# Tuning the change in volume per atom of TiAl (P4/mmm) by pressure

At which pressure does TiAl (P4/mmm) have a change in volume per atom of −5.788 %, within 0.200 %? To be answered by PBEsol calculations in Quantum ESPRESSO 7.5. Runs are available only at 2, 4, 6 and 8 GPa.

Start at 6 GPa. Result: −4.438 %.

To see which way to go from a value that is too high, run at 4 GPa. It gives −3.058 %.

A line through the last two results gives about 8.0 GPa. Nearest setting is 8 GPa, result −5.724 %.

That meets the tolerance. No further runs needed.